Which of 8 films that contain aluminium has a band gap of 0.582 eV, within 0.050 eV? We calculated the band gap for one candidate at a time with PBEsol in VASP 6.6.1. Earlier calculations give the mean nearest-neighbour distance of each candidate:

| candidate | crystal structure | film | mean nearest-neighbour distance (Å) |
|---|---|---|---|
| Sc2AlN3(001) | Immm | 18.3 Å | 2.0955 |
| AlIn3N4(11-20) | P3m1 | 6.9 Å | 2.0014 |
| Y2ScAlO6(11-20) | P-6m2 | 7.0 Å | 1.9632 |
| AlIn2N3(100) | Cmc2_1 | 10.2 Å | 1.9648 |
| Al2Pd(311) | antifluorite | 7.1 Å | 2.4804 |
| Al2SbAs(11-20) | R3m | 10.5 Å | 2.5008 |
| AlGaCu2O4(001) | Pnnm | 5.8 Å | 1.8287 |
| AlPt(110) | P2_13 | 10.3 Å | 2.5294 |

Among earlier results for films that contain aluminium, those with a larger mean nearest-neighbour distance mostly have a smaller band gap, which guides the choice here. We began with AlGaCu2O4(001), which gives 1.151 eV. Too high. A larger mean nearest-neighbour distance should help, so AlIn2N3(100) (1.9648 Å) comes next, giving 0.878 eV. A straight line through the last two results puts the target at a mean nearest-neighbour distance of about 2.1124 Å. Of those left, Sc2AlN3(001) comes nearest (2.0955 Å), and it gives 0.558 eV. That identifies the crystal sought, and no further candidates are needed.